Looking through crystals of space group P3m1 for a target mean nearest-neighbour distance

You wanted to know which of the 12 crystals of space group P3m1 has a mean nearest-neighbour distance of 2.698 Å, within 0.030 Å. Since the mean nearest-neighbour distance has to be calculated for one candidate at a time, I ran them one after another with LAK in VASP. The mean atomic mass, which did not need calculating, is given for each candidate in the table below.

```
candidate  mean atomic mass (u)
ScInN2                     46.9
NbWCN                      75.7
YAlN2                      36.0
Al3NiPtRh                  72.9
CdHg2Se3                  125.1
TaNb2CN2                   67.8
Si3Ge3Sn2                  67.4
MgZn2SeS2                  49.7
Hg2AsCl                   127.9
SiC3                       16.0
GeSnC4                     39.9
Si2PbC3                    49.9
```

In earlier results for crystals of space group P3m1, the ones with a higher mean atomic mass mostly have a larger mean nearest-neighbour distance too, so I picked candidates with that in mind.

The first candidate was GeSnC4, with a mean nearest-neighbour distance of 1.828 Å. The value fell short, so I went on to CdHg2Se3, whose mean atomic mass of 125.1 u is higher. It came out at 2.719 Å. This is therefore the crystal the search was meant to find, reached after two runs.